Searching crystals with the half-Heusler structure for a target density of states near the Fermi level

The task is to find, among 10 crystals with the half-Heusler structure, a crystal whose density of states near the Fermi level is 0.221 states/eV per atom within 0.020 states/eV per atom. Each candidate is calculated in turn with LDA, using CP2K.

Earlier calculations give the volume per atom of each candidate:

```
candidate  volume per atom (Å³)
MnCoS                     12.36
MnNiSb                    16.03
MgAgAs                    19.55
NiSnSb                    20.05
MgNiBi                    19.28
MgNiP                     13.98
MnCoTe                    15.85
MgAgSb                    22.40
MgAgBi                    23.93
MgNiAs                    15.23
```

Earlier results for crystals with the half-Heusler structure show that those with a larger volume per atom mostly have a lower density of states near the Fermi level. This guides the choice of the next candidate.

The first candidate is NiSnSb, with a density of states near the Fermi level of 0.607 states/eV per atom. This is too high, so the next candidate has a larger volume per atom: MgAgBi, at 23.93 Å³. It gives 0.211 states/eV per atom. This crystal is the one sought, and the search ends.